To find out which biaxial strain in the (0001) plane brought the density of AlPO4 (P3_121) to 2.486 g/cm³ (within 0.007 g/cm³), I did a series of calculations in VASP with PBEsol. The set of settings open to calculation was -1.6, -0.8, 0, +0.8 and +1.6 %, and nothing else.

The starting point was 0 %, and the run there gave 2.557 g/cm³. Since stretching a crystal usually lowers its density and the current value was too high, the next run went to +0.8 %. That run gave 2.522 g/cm³. A straight line through the last two runs reached the target at about +1.62 %. The nearest available setting was +1.6 %, which gave 2.485 g/cm³. The result was within the tolerance, which ended the search after three runs.